Task: find the pressure at which HfTiO4 (I-4m2) has a mean nearest-neighbour distance of 1.9837 Å (tolerance 0.0030 Å). Calculations are run with vdW-DF-cx in SIESTA 5.4.2. The available settings are limited to 0, 5, 10 and 20 GPa.

At 5 GPa, 1.9677 Å is obtained. The value so far is too low. Since pressure usually brings the atoms closer together, the next setting was taken on the side this indicates: 0 GPa, which gave 1.9834 Å. This meets the target of 1.9837 Å within the tolerance. No further runs were made.